Calculations in VASP 6.6.1 with PBE give the volume per atom of one candidate at a time. The search covers 16 crystals of space group Fm-3m. The target is 20.37 Å³, within 1.00 Å³. We already have the mean atomic mass for all candidates:

| candidate | mean atomic mass (u) |
|---|---|
| NbAl6W | 54.83 |
| AlGe6S | 61.85 |
| Zn2PtF6 | 48.87 |
| NiGe3 | 69.15 |
| RuSi3 | 46.33 |
| AuSi3 | 70.31 |
| K3Re | 75.88 |
| Be3S | 14.77 |
| HfTl2F6 | 77.92 |
| YF7 | 27.74 |
| Re3F | 144.41 |
| Mn3Cu | 57.09 |
| BePtBr6 | 85.44 |
| In3P | 93.86 |
| CsEu3 | 147.20 |
| Rb2AuPtC6N6 | 44.94 |

Earlier results for crystals of space group Fm-3m show a trend. Those with a higher mean atomic mass mostly have a larger volume per atom. This guides the choice. The search begins with RuSi3. It gives 13.63 Å³. That is too low. So a crystal with a higher mean atomic mass comes next: NiGe3, whose mean atomic mass is 69.15 u. It gives 16.51 Å³. Linear estimate: mean atomic mass near 99.74 u. Of the remaining crystals, In3P is closest (93.86 u). The calculation gives 24.75 Å³. By a straight line through the last two points, the target needs a mean atomic mass near 80.73 u. HfTl2F6 is closest, at 77.92 u, and gives 20.14 Å³. Close enough. This is the crystal with a result near 20.37 Å³, and no more candidates are needed.